**Adjusting the thickness of a film with (001) faces to set the surface energy of AlN (rock salt)**

We look for the thickness of a film with (001) faces that brings the surface energy of AlN (rock salt) to 1.854 J/m², with a tolerance of 0.004 J/m². The calculations use MACE-MPA-0+D3(BJ) as implemented in MACE 0.3.16. The choice is restricted to the settings 4, 10.1, 16.2 and 22.2 Å, since runs are possible at these values only.

The search begins at 22.2 Å, with a result of 1.946 J/m². Next came 16.2 Å, which gave 1.944 J/m². It was chosen because the first run, made at the outermost setting, had produced a value that was too high, leaving only the settings on one side. The step helped, though not enough. Continuing to 4 Å gives 1.856 J/m². That is within the tolerance, so the search stops here.